### A search over crystals that contain barium for a given mean nearest-neighbour distance

Which of 10 crystals that contain barium has a mean nearest-neighbour distance of 2.712 Å, within 0.005 Å? The mean nearest-neighbour distance is calculated for one candidate at a time, with MACE-MPA-0+D3(BJ) in MACE. Each candidate's mean atomic mass is available beforehand and is shown in the table.

| candidate | mean atomic mass (u) |
|---|---|
| Ba2In2O5 (Ima2) | 64.9 |
| Ba3ZrTi2O9 (P4mm) | 49.5 |
| BaSrTi2O6 (Fm-3m) | 41.7 |
| Ba2ZrHfO6 (Fm-3m) | 64.0 |
| BaSr2Ti4PbO12 (P4/mmm) | 45.2 |
| BaSrBi4O12 (P2/m) | 69.6 |
| Ba5In4Te4S7 (Imm2) | 94.0 |
| Ba2TaBiO6 (Fm-3m) | 76.1 |
| BaZr2PbO6 (Amm2) | 62.3 |
| BaNaZrBiO6 (P4_2/mmc) | 55.7 |

Earlier results for crystals that contain barium show that those with a higher mean atomic mass mostly have a larger mean nearest-neighbour distance. This guides the choice of the next candidate. The search opens with Ba3ZrTi2O9. Its mean nearest-neighbour distance is 2.162 Å. Too low. We move to a higher mean atomic mass and take Ba5In4Te4S7, whose mean atomic mass is 94.0 u. The result is 2.710 Å. This agrees with the target of 2.712 Å within the tolerance, which identifies the crystal sought after two runs.